Tuning the density of V2Se5 (I4/mmm) through the pressure

This search seeks the pressure for which the density of V2Se5 (I4/mmm) equals 3.491 g/cm³ within 0.040 g/cm³. All runs are PET-OMat-S calculations in UPET 0.3.1. Only the settings 0, 2, 4 and 6 GPa are available for calculation.

At 0 GPa, the first run yields 3.332 g/cm³.

The last result was too low. The relevant physical fact is that pressure raises the density. Accordingly, 4 GPa was chosen next. This run gave 3.717 g/cm³.

The last two runs, joined by a straight line, point to about 1.7 GPa. The closest available setting, 2 GPa, gives 3.508 g/cm³.

The deviation from 3.491 g/cm³ is within the tolerance. In total, the search took three runs.